### Tuning the basal-plane product of resistivity and mean free path of Al3Pt2 (P-3m1) through the strain along [0001] under uniaxial stress

To find the strain along [0001] under uniaxial stress at which Al3Pt2 (P-3m1) attains a basal-plane product of resistivity and mean free path of 14.672 ×10⁻¹⁶ Ω m², within 0.010 ×10⁻¹⁶ Ω m², we performed a series of PBEsol calculations with the unnamed plane-wave code. Since runs are possible only at -0.5, 0, +0.5 and +1 %, the answer is restricted to these values.

The search started from 0 %, which gives a value of 14.481 ×10⁻¹⁶ Ω m². Being too low, this result called for a second run to establish the direction of change. At +0.5 %, we obtain 14.570 ×10⁻¹⁶ Ω m².

The straight line defined by the last two results crosses the target at approximately +1.07 %, so the next run was made at +1 %, the nearest available setting. It yields 14.667 ×10⁻¹⁶ Ω m². This is close enough to the target of 14.672 ×10⁻¹⁶ Ω m² to fall within the tolerance, which ended the search.